Which of 9 films with (11-20) faces that contain selenium has a band gap of 2.8 eV, within 0.1 eV? I calculate the band gap with r2SCAN in the unnamed code, one candidate at a time.

Earlier calculations give the mean nearest-neighbour distance for each candidate, as listed here.

```
candidate           crystal structure                    film  mean nearest-neighbour distance (Å)
Zn2Cd3Se2S3(11-20)                R3m                   8.1 Å                                2.407
ZnCdSeS(11-20)                    R3m                  10.0 Å                                2.425
Mg2Zn3TeSe4(11-20)                R3m                   8.2 Å                                2.463
ZnSe(11-20)                  wurtzite                   6.0 Å                                2.395
Zn6Cd2SeS7(11-20)                   –  8 Å, Se at the surface                                2.315
InHgPSe(11-20)                    R3m                   6.3 Å                                2.520
CdHg2Te2Se(11-20)                P3m1                   4.6 Å                                2.679
Cd5SeS4(11-20)                    R3m                   8.3 Å                                2.498
GaCdSbSe(11-20)                   R3m                   6.5 Å                                2.535
```

I choose the candidates using a trend from earlier results: among films with (11-20) faces that contain selenium, the band gap is mostly smaller where the mean nearest-neighbour distance is larger.

The first candidate is GaCdSbSe(11-20), and its band gap comes out as 1.2 eV.

Since the value is too low, I move to Zn6Cd2SeS7(11-20), whose mean nearest-neighbour distance is smaller at 2.315 Å. The result is 2.7 eV.

That fits 2.8 eV within the tolerance, and the search ends after two runs.